This search asks which biaxial strain in the (001) plane gives Ni3PtSiGe3 (Pm) an in-plane stress of −3.1 GPa, to within 0.4 GPa. Each step is a PBEsol calculation in VASP. Only the settings -1.6, -0.8, +0.8 and +1.6 % are available for calculation.

Starting at −0.8 %, we get −2.1 GPa. So far the result is too high, and physics points the way: more stretching needs more tensile stress. The search therefore tries −1.6 % and obtains −4.3 GPa. No setting meets the target. The neighbours −1.6 % and −0.8 % bracket −3.1 GPa, but both miss it by more than the tolerance allows. Of the two, −0.8 % comes closest with −2.1 GPa, and a straight line between them crosses the target near −1.16 %.